## Searching crystals of space group Pm-3m for a wanted shear modulus

The goal is a shear modulus of 19 GPa, within 1 GPa. The candidates are 8 crystals of space group Pm-3m. We calculate them one after the other with PET-OMAD-S, using UPET.

For each candidate, the volume per atom is known from earlier work. Here are the values.

| candidate | volume per atom (Å³) |
|---|---|
| Pb4Se3S | 27.8 |
| K4ClF3 | 22.6 |
| ScRh3B | 13.5 |
| Rb4IBr3 | 42.4 |
| Ca3CdF8 | 13.2 |
| Ba4Se3S | 34.5 |
| La4PN3 | 20.8 |
| Sc4BiSb3 | 24.8 |

Earlier results for crystals of space group Pm-3m show a pattern. Those with a larger volume per atom mostly have a lower shear modulus. This guides our choice.

1. Candidate 1 is Sc4BiSb3. We get a shear modulus of 36 GPa.
2. Too high. We move to a larger volume per atom and choose Pb4Se3S, whose volume per atom is 27.8 Å³. The result is 23 GPa.
3. The value is above the target. So the next crystal should have a larger volume per atom. Ba4Se3S has 34.5 Å³, and it gives 21 GPa.
4. A linear estimate from the last two results gives a volume per atom of about 41.2 Å³. Among the crystals left, Rb4IBr3 is nearest, at 42.4 Å³. It gives 6 GPa.

We made four runs toward the target of 19 GPa. None of them found the wanted crystal. By the search rule and these results, its volume per atom should be between 34.5 Å³ and 42.4 Å³. There is no untried candidate in this range. The closest was Ba4Se3S, with 21 GPa.